Target: a lattice parameter a of 5.3120 Å for NiGe (Pnma), within 0.0200 Å. The setting varied is share of Ni replaced by Pd, and the lattice parameter a is calculated with r2SCAN using the unnamed code. Only the following settings can be checked: 0, 25, 50, 75 and 100 %.

First, at 50 %: 5.5602 Å.

Too high. With only one point the direction is unclear, so 0 % was tried next, giving 5.3199 Å.

That is within tolerance of the target, so the search stops here.